**Setting the volume per atom of PdPt3Si3Ge (Pm) by biaxial strain in the (100) plane**

This memo tracks a search on PdPt3Si3Ge (Pm). The biaxial strain in the (100) plane is varied until the volume per atom is 15.90 Å³ within 0.04 Å³. All runs use PET-OMat-S in UPET. The calculations cover 0, +1.5, +3 and +4.5 %. No other settings are available.

Start at 0 %. Result: 15.65 Å³. Current result: too low. From physics, stretching a crystal usually gives it more volume. So the search moves to +1.5 %. Result: 15.83 Å³.

Moving the right way, but not yet there. Next run: +3 %. It gives 16.03 Å³. No setting meets the tolerance. The target 15.90 Å³ lies between the results for +1.5 % and +3 %, two neighbouring settings. Neither is close enough. The nearest is +1.5 %, with 15.83 Å³. A straight line between the two results reaches the target at about +2.0 %.